# Screening crystals of three elements by minimum direct gap

We look for a minimum direct gap of 1.613 eV, within 0.200 eV, among 13 crystals of three elements. The candidates are calculated one after the other with LAK, run in VASP 6.6.1. The atomic positions and cell shapes had already been relaxed with PBEsol. The present calculations start from those structures.

Each candidate comes with a known mean atomic mass, as listed here.

```
candidate,structure,mean atomic mass (u)
Sc2GeTe4,I-4m2,96
AlGa3P4,R3m,45
ZrHf3O8,P-42m,63
Ge3Sn3N8,P-6,49
ScGaO3,Cm,33
Mg3ZnF8,C2/m,24
ZnAl2O4,spinel,26
MgZn2Te3,Imm2,90
ScIn3O6,R3,49
Si2GeP4,P2_1/m,36
ScAgS2,R3m,54
InAlSb2,Pmn2_1,96
GaAlAs2,P3m1,62
```

Among crystals of three elements, a higher mean atomic mass has mostly gone with a smaller minimum direct gap in earlier results. This helps us decide which candidate to try.

First in line is ScAgS2. The calculated minimum direct gap is 2.566 eV.

That is too high, so next we pick a crystal with a higher mean atomic mass: GaAlAs2, at 62 u. It gives 1.735 eV.

This crystal meets the target of 1.613 eV. The search took two runs.